At which pressure does the lattice parameter a of SnPb2O4 (P4_2/mbc) come to 8.64 Å, within 0.02 Å? We settle this by calculations with SevenNet-l3i5 in SevenNet. Calculations are available only at the following settings: 0, 2, 4 and 6 GPa.

Starting at 0 GPa, the result is 8.90 Å. The value so far is too high. Since pressure usually shortens the lattice parameters, the next setting to try is 4 GPa, which gives 8.65 Å. With that, the target is met within the tolerance, and the search ends.